The question was at which biaxial strain in the (110) plane the Fermi velocity of Sn (I4_1/amd) reaches 13.08 ×10⁵ m/s, to within 0.01 ×10⁵ m/s. I've tried to answer it with PBEsol calculations in PySCF 2.15.1. The set-up only allows runs at -0.5, 0, +0.5 and +1 %, so I can't check any intermediate values.

A first calculation at −0.5 % came out at 13.25 ×10⁵ m/s.
The first run used a setting at one end of the range, and its result was too high. That leaves only the settings on one side, so I tried 0 % next, which gave 13.17 ×10⁵ m/s.
A straight line through the last two runs reaches the target at about +0.56 %. The nearest available setting is +0.5 %, which gave 13.08 ×10⁵ m/s.
That falls within the tolerance, so no further runs were needed.